## Finding the right biaxial strain in the plane normal to [001] for the shortest interatomic distance of ZnS (zinc blende)

At what biaxial strain in the plane normal to [001] does the shortest interatomic distance of ZnS (zinc blende) reach 2.346 Å, within 0.002 Å? Calculations with PBE in the unnamed code answer the question. Runs were possible at a fixed set of values, namely -1.5, -0.5, 0, +1.5 and +3 %.

The first run, at −0.5 %, gives 2.354 Å.

So far the value is too high. Physics tells us that stretching a crystal usually moves its atoms apart. That points the search toward −1.5 %. The run there gives 2.347 Å.

That is within the tolerance, so the search ends here.